This page tracks a search through 13 films that contain cadmium for an electron affinity of 3.16 eV within 0.09 eV, with each candidate calculated separately in the unnamed code at the r2SCAN level. Before these calculations, all structures were relaxed with PBEsol.

Earlier calculations already give the band gap of each candidate, as listed in the table below.

```
candidate,crystal structure,film,band gap (eV)
Zn4CdS5(11-20),R3m,5.8 Å,2.73
Cd2H2BrClO2(11-20),P3m1,9.2 Å,3.25
CdTiO3(10-11),R-3,13.0 Å,3.30
ZnCd3HgTe5(010),Cm,9.1 Å,1.71
MgZn2CdS4(11-20),P3m1,7.8 Å,2.98
CdSnO3(11-20),R-3,11.0 Å,1.61
Ca3CdO4(110),P4/mmm,11.9 Å,2.38
CdSnSb2(11-20),R3m,4.6 Å,0.86
Zn3CdO4(11-20),P3m1,8.2 Å,1.33
CaCdGeP2(11-20),P6_3mc,4.0 Å,0.67
TiCdCu2S4(100),I-42m,10.9 Å,0.88
Zn2Cd2TeS3(11-20),P3m1,4.0 Å,3.07
MgCdSeS(11-20),P3m1,4.2 Å,3.27
```

Earlier results for films that contain cadmium show that those with a larger band gap mostly have a smaller electron affinity, and this guides which candidate to try next.

For CaCdGeP2(11-20), the first candidate, the calculation yields 3.86 eV. Because the result is too high, we choose CdSnO3(11-20) next, whose band gap of 1.61 eV is larger. Its value is 5.50 eV. Contrary to the rule of thumb, CdSnO3(11-20) takes us further from the target, which shows that the band gap alone does not decide the outcome. We carry on from here. Because the result is too high, we choose CdTiO3(10-11) next, whose band gap of 3.30 eV is larger. Its value is 3.14 eV. This is the crystal we were looking for, so the search ends here, after three runs.